**Exercise: finding a wanted minimum direct gap among crystals of three elements**

Our target is a minimum direct gap of 3.245 eV, with a tolerance of 0.080 eV. The candidates are 14 crystals of three elements. We compute their minimum direct gaps one by one with HSE06@PBE in GPAW 26.7.0. Before these calculations, all structures had been relaxed with r2SCAN. We already have the mean atomic mass for each crystal. It is shown in the table.

```
candidate  structure  mean atomic mass (u)
GaIn4P5         Imm2                 68.39
CsLiS       P6_3/mmc                 57.30
In2CdSe4         I-4                 93.99
CdSnP2         I-42d                 73.27
K3SiCl7       P4/mbm                 35.78
W3MoO12         Pmmm                 52.47
Ge3N2O3       Cmc2_1                 36.74
RbBSe3        P2_1/c                 66.64
La2Se2S        P-3m1                 93.56
K3SeF          Pm-3m                 43.05
Ga2InP3        I-4m2                 57.86
InAgI2        I4/mcm                119.12
AlAgO2        Pna2_1                 41.71
Zn7HgTe8          Pm                104.94
```

Earlier results for crystals of three elements show a trend. Those with a higher mean atomic mass mostly have a smaller minimum direct gap. We use this to guide the choice. A first calculation for InAgI2 yields a minimum direct gap of 1.274 eV. Too low. Next comes RbBSe3, with a lower mean atomic mass of 66.64 u. It yields 2.652 eV. From the last two points, a straight line predicts a mean atomic mass of roughly 44.06 u. The nearest remaining crystal is K3SeF, with 43.05 u. It yields 3.250 eV. The value matches the target within the tolerance. This crystal is the one sought, found after three runs.